### Selection by formation energy from crystals that contain aluminium

The search covers 11 crystals that contain aluminium. Formation energy is calculated successively with PET-OMat-S in UPET 0.3.1 until a value within 0.02 eV/atom of -0.64 eV/atom is found. The mean nearest-neighbour distance of each candidate is known from earlier calculations:

```
candidate            mean nearest-neighbour distance (Å)
Al5Co4Ru (P4/mmm)                                   2.49
Al2CuRu3 (P-3m1)                                    2.57
HfAl (WC type)                                      2.99
Al2InAsN2 (Imm2)                                    2.08
Al2InBN4 (P3m1)                                     1.80
Gd3AlGe (Pm-3m)                                     2.93
Al2GaN3 (P6_3mc)                                    1.92
Al2NiAu (P3m1)                                      2.56
SrLiAlIn2P4 (P-42m)                                 2.54
Al2Ga2PdGe (R3m)                                    2.56
Al4InAs2P3 (Cm)                                     2.43
```

Trend used for selection, valid for crystals that contain aluminium: a larger mean nearest-neighbour distance usually goes with a higher formation energy, according to earlier results.

The search starts with Al5Co4Ru, which gives -0.61 eV/atom. This is too high, so a crystal with a smaller mean nearest-neighbour distance is next: Al4InAs2P3, with 2.43 Å. It gives -0.49 eV/atom. With Al4InAs2P3, the search moved away from the target, showing that mean nearest-neighbour distance is not all that counts. Since the value is above the target, Al2InAsN2 is chosen for its smaller mean nearest-neighbour distance (2.08 Å). Result: -0.65 eV/atom. The crystal sought has been found, after three runs.